We look for an effective electron mass of 0.485 mₑ, within 0.020 mₑ, among 10 crystals of space group Cm. Each candidate is calculated separately. The method is PBE, the program CP2K. The structures used here come from an earlier relaxation with LDA. The table shows the minimum direct gap for each candidate. These values come from earlier calculations.

```
candidate	minimum direct gap (eV)
SiGeN2O	3.8
AlGa2InAs4	0.6
GaInSe3	0.7
Y2HfSiO7	5.1
GaInS3	1.3
TiZnWO6	2.7
Al2Ga3InN6	2.0
GaAlSb2	0.4
In2Cd3GeO8	0.6
LiAsSe2	0.5
```

We choose the next candidate with a rule from earlier results. For crystals of space group Cm, the effective electron mass is mostly larger when the minimum direct gap is larger.

The first candidate is GaAlSb2. Its effective electron mass comes out as 0.089 mₑ.

The value is below the target. Next comes GaInS3, whose minimum direct gap is larger at 1.3 eV. The result is 0.173 mₑ.

The straight line through the last two results reaches the target at a minimum direct gap of about 4.6 eV, and Y2HfSiO7 (5.1 eV) is closest among those left. It gives 0.496 mₑ.

It is within the tolerance, so the search ends with this crystal.